Which of 10 crystals of two elements has a minimum direct gap of 7.153 eV within 0.200 eV? Candidates are calculated one after the other with HSE06@PBE in GPAW. Geometry relaxation had been carried out with PBEsol and was not repeated here. For all candidates the mean atomic mass is available in advance:

```json
[
  {"candidate": "RuS2", "structure": "Pa-3", "mean atomic mass (u)": 55.1},
  {"candidate": "AlF3", "structure": "R-3c", "mean atomic mass (u)": 21.0},
  {"candidate": "Al2S3", "structure": "R-3c", "mean atomic mass (u)": 30.0},
  {"candidate": "Si7Sn", "structure": "P-4m2", "mean atomic mass (u)": 39.4},
  {"candidate": "Li2O", "structure": "antifluorite", "mean atomic mass (u)": 10.0},
  {"candidate": "CsBr", "structure": "CsCl type", "mean atomic mass (u)": 106.4},
  {"candidate": "ZnF2", "structure": "rutile", "mean atomic mass (u)": 34.5},
  {"candidate": "GeC", "structure": "R-3m", "mean atomic mass (u)": 42.3},
  {"candidate": "BeS", "structure": "rock salt", "mean atomic mass (u)": 20.5},
  {"candidate": "SiGe5", "structure": "Imm2", "mean atomic mass (u)": 65.2}
]
```

For crystals of two elements, earlier results indicate that a higher mean atomic mass mostly goes with a smaller minimum direct gap. The next candidate is chosen on this basis. The search starts with Si7Sn, which gives 0.869 eV. The result falls short of the target. The next candidate has a lower mean atomic mass: Li2O (10.0 u), which gives 7.096 eV. With this result the target of 7.153 eV is met. This is the crystal sought.